# Setting the Fermi velocity of TiNbSiGe (Pmmm) by varying the pressure

Our question concerns TiNbSiGe (Pmmm): which pressure yields a Fermi velocity of 4.656 ×10⁵ m/s within 0.007 ×10⁵ m/s? We proceed by running PBE calculations in GPAW 26.7.0. Since calculations could be done at 0, 2.5, 5 and 10 GPa only, the question must be answered among these values.

The first run, at 0 GPa, gives 4.596 ×10⁵ m/s. Starting from the end of the range gave a value that was too low. That leaves settings on one side only. With 5 GPa the result is 4.656 ×10⁵ m/s. The result is therefore acceptable and no further runs are needed.